### Finding a crystal with a given minimum direct gap among crystals that contain tin

The task was to identify, among 11 crystals that contain tin, a crystal with a minimum direct gap of 0.652 eV ± 0.080 eV. I calculated candidates one by one using LDA in SIESTA 5.4.2. The table below gives the formation energy of each candidate, taken from earlier calculations.

```
candidate	structure	formation energy (eV/atom)
GeSnSeS	Pm	-0.4381
CaSnO3	cubic perovskite	-2.3868
SnPbO2	P4/nmm	-1.4174
MgSnTeS	Pmn2_1	-0.8182
SrSnO3	Imma	-2.6254
MgCdSn2O4	Pm	-1.6761
ZnSn3O4	R3m	-1.3705
Ba3Ta2SnO9	P-3m1	-3.2020
Si6GeSn	R3m	0.0666
Sc2Sn2O7	C2/m	-2.6705
SnPb4Te4Se	R3m	-0.4111
```

For crystals that contain tin, earlier results show that a higher formation energy mostly goes with a smaller minimum direct gap, and I choose the next candidate on that basis. Starting candidate: SnPbO2, result 1.504 eV. To bring the value down, I picked SnPb4Te4Se, with a higher formation energy (-0.4111 eV/atom), and got 0.421 eV. The two latest results, joined by a straight line, point to a formation energy of roughly -0.6257 eV/atom. I chose GeSnSeS, whose formation energy of -0.4381 eV/atom is closest, and got 0.675 eV. With this result inside the tolerance, I have found the crystal, after three runs.